We searched for the strain along [0001] under uniaxial stress at which GaN (wurtzite) had a bulk modulus of 190.02 GPa, allowing a deviation of 0.70 GPa. All runs used PBEsol in Quantum ESPRESSO 7.5. We could only run calculations at -3, -2, -1 and 0 %, so we limited the search to these settings.

At -1 %, the first calculation gave 195.16 GPa. That was too high. To learn which way the value changed, we ran a second calculation at -2 %, which gave 199.97 GPa. Using a linear estimate from the last two runs, we expected the target at about +0.1 %. The run at 0 %, the nearest available setting, gave 190.05 GPa. That result fell within the tolerance of the target, and we ended the search after three runs.

To review the procedure, the table below shows every run in the order in which it was performed.

| strain (%) | bulk modulus (GPa) |
|---|---|
| -1 | 195.16 |
| -2 | 199.97 |
| 0 | 190.05 |